The goal is a strain normal to the plane of 0.53 %, within 0.10 %, for ZrHfNb2O8 (P-4m2), and the setting we vary is the biaxial strain in the (001) plane. All runs use PET-MAD-S 1.6 in UPET. Only the settings -2, -1, +1 and +2 % are available for runs, so the search is limited to these.

A first run at -2 % comes out at 1.09 %. Our current value is too high. Physics points the way here: a crystal that is stretched in a plane usually gets thinner across it. Following that, we moved to -1 % and obtained 0.51 %. This meets the tolerance, and the search is finished.